**Dependence of the volume per atom of Al2GaIn3N6 (Cm) on strain along [100] under uniaxial stress**

Calculations with PET-OMat-S in UPET 0.3.1 are used to find the strain along [100] under uniaxial stress at which the volume per atom of Al2GaIn3N6 (Cm) is 13.440 Å³, within 0.010 Å³. Within the present scheme, calculations are possible exclusively at -3, -2, -1 and 0 %.

At 0 %, the first calculation yields 13.465 Å³. The current value is too high. It is known that stretching a crystal usually gives it more volume. The search therefore moves to −1 %, which yields 13.397 Å³. The search ends without a suitable setting. Although 13.440 Å³ lies between the results for the adjacent settings −1 % and 0 %, both fall outside the tolerance. The nearer result is that for 0 %, 13.465 Å³, and a straight line between the two reaches the target at about −0.4 %.